At which strain along [100] under uniaxial stress does the density of Hf2Ti3N5 (I4/mmm) come to 9.187 g/cm³, within 0.005 g/cm³? Calculations with PBEsol in VASP 6.6.1 answer this. Only the settings 0, +0.75, +1.5 and +2.25 % can be used for the calculations.

Starting at +2.25 %, the calculation gives 9.150 g/cm³. So far the result is too low. It is known that stretching a crystal usually lowers its density, and this points to +0.75 % as the next setting. That run gives 9.218 g/cm³.

From the last two runs, a linear estimate places the target near +1.43 %. The run at +1.5 %, the nearest available setting, gives 9.184 g/cm³. With 9.184 g/cm³ at +1.5 %, the target of 9.187 g/cm³ is met after three runs.